The aim is to find the pressure at which the volume per atom of TiTa (P3m1) reaches 17.30 Å³, within 0.04 Å³. Calculations with EAM in LAMMPS are used. Calculations are available only at 0, 1.5, 3 and 6 GPa.

We start at 0 GPa and obtain 17.75 Å³. Because pressure lowers the volume per atom, a value that is too high points to the next setting, 1.5 GPa. It gives 17.52 Å³. Fitting a straight line to the last two runs puts the target near 2.9 GPa. At 3 GPa, the nearest available setting, the result is 17.31 Å³. The result meets the target of 17.30 Å³ within tolerance, so the search stops here, after three runs.